**LiF (rock salt): finding the right pressure for a target mean nearest-neighbour distance**

We want the mean nearest-neighbour distance of LiF (rock salt) at 1.989 Å, within 0.004 Å, and need the pressure that gets us there. Method: PET-OMAD-S, program: UPET. The available settings are limited to 0, 3, 6 and 12 GPa, and the answer must be sought among these.

At 6 GPa the first run comes out at 1.955 Å.

The value so far is too low. Since pressure usually brings the atoms closer together, the next run uses 0 GPa, which gives 2.001 Å.

With the target between 0 GPa and 6 GPa, the next run is at 3 GPa. It gives 1.979 Å.

This search ends without a match. The target, 1.989 Å, lies between the results of the neighbouring settings 0 GPa and 3 GPa, and neither is close enough. 3 GPa comes nearest, giving 1.979 Å. A linear estimate puts 1.989 Å at roughly 1.6 GPa.

The table below collects the runs above, oldest first.

| pressure (GPa) | mean nearest-neighbour distance (Å) |
|---|---|
| 6 | 1.955 |
| 0 | 2.001 |
| 3 | 1.979 |